Which of 12 crystals with the half-Heusler structure reaches an elastic constant C12 of 120 GPa, within 5 GPa? Each candidate is calculated in turn with PET-OMat-S+D3(BJ) in UPET.

Earlier calculations supply the mean nearest-neighbour distance of the candidates, which the table below collects.

```
candidate  mean nearest-neighbour distance (Å)
ZrPtSi                                  2.6269
LiGaC                                   2.1303
NbRuSb                                  2.6561
LiInC                                   2.3209
LiTlC                                   2.3870
HfPtGe                                  2.6506
VRuSb                                   2.5881
LiZnAs                                  2.5360
ZrPtGe                                  2.6610
TiPtGe                                  2.5665
LiAlC                                   2.1021
LiZnN                                   2.1011
```

In crystals with the half-Heusler structure, as earlier results show, the elastic constant C12 mostly rises with the mean nearest-neighbour distance, being higher where the mean nearest-neighbour distance is larger, and the choice follows this.

First, LiTlC is calculated, giving 32 GPa.

Since the result is too low, ZrPtGe is taken next, with its larger mean nearest-neighbour distance of 2.6610 Å. It gives 135 GPa.

The last two results, joined by a straight line, point to a mean nearest-neighbour distance of about 2.6211 Å. Of the remaining crystals, ZrPtSi, with 2.6269 Å, is closest and gives 122 GPa.

The result meets the target of 120 GPa within the tolerance, so this is the crystal sought.